The aim is to find, among 12 crystals that contain tantalum, a crystal with a volume per atom of 9.394 Å³ within 0.300 Å³. Candidates are calculated one after another with PBEsol in the unnamed code.

Already available for all candidates is the mean atomic mass, shown in the table.

\begin{tabular}{lrr}
\hline
candidate & structure & mean atomic mass (u) \\
\hline
MgTiTa2O8 & P2 & 47 \\
TaMoAsC & P3m1 & 91 \\
Ta2Al3Ir & P6\_3/mmc & 106 \\
TaNb7C2N2 & Pm & 74 \\
TaNbP2O8 & Immm & 39 \\
TaAl3 & P4/mmm & 65 \\
Ba2TaRuO6 & P4/mmm & 65 \\
TaCu2W & Heusler & 123 \\
TaWSi2Ge2 & P4/mmm & 94 \\
Ba2LaTaO6 & P4/mmm & 69 \\
TaSiGe & P4/nmm & 94 \\
TaV2CrC4 & C2/m & 48 \\
\hline
\end{tabular}

Earlier results indicate that, for crystals that contain tantalum, the volume per atom is mostly larger where the mean atomic mass is higher. The choice of candidates follows this pattern.

For TaNb7C2N2, the first candidate, the calculated volume per atom is 13.602 Å³. This is too high, so a crystal with a lower mean atomic mass is tried next: MgTiTa2O8, whose mean atomic mass is 47 u. It gives 10.928 Å³. The result lies above the target. The next candidate therefore has a lower mean atomic mass: TaNbP2O8, at 39 u, which gives 9.454 Å³. This is the crystal that was sought, and no further candidates need to be checked.